Candidates from crystals that contain lead for a given minimum direct gap

Using Quantum ESPRESSO 7.5 with PBE, candidates among 8 crystals that contain lead are calculated one by one until one has a minimum direct gap of 0.443 eV, within 0.080 eV. All calculations start from structures relaxed with PBEsol. Known mean atomic masses of the candidates:

<table>
<tr><th>candidate</th><th>structure</th><th>mean atomic mass (u)</th></tr>
<tr><td>ZrTiPb2O6</td><td>Pmm2</td><td>64.95</td></tr>
<tr><td>CdPbTeSe</td><td>P3m1</td><td>131.55</td></tr>
<tr><td>SnPbO3</td><td>I4/m</td><td>74.78</td></tr>
<tr><td>ZrCu2PbSe4</td><td>Pm</td><td>92.67</td></tr>
<tr><td>Pb6SeS5</td><td>P-6m2</td><td>123.54</td></tr>
<tr><td>PbF2</td><td>P2_12_12_1</td><td>81.73</td></tr>
<tr><td>Pb5Te2Se3</td><td>C2/m</td><td>152.81</td></tr>
<tr><td>ZrTi2Pb3O9</td><td>P4mm</td><td>63.50</td></tr>
</table>

Earlier results for crystals that contain lead show that those with a higher mean atomic mass mostly have a smaller minimum direct gap. This guides the choice.

First candidate: SnPbO3, with a minimum direct gap of 1.787 eV.

Since the value is too high, a crystal with a higher mean atomic mass is chosen next. This is Pb6SeS5, with 123.54 u, and it gives 1.262 eV.

To bring the value down, Pb5Te2Se3 is chosen (mean atomic mass 152.81 u, higher). Result: 0.440 eV.

This is the crystal that was looked for, so the search stops here.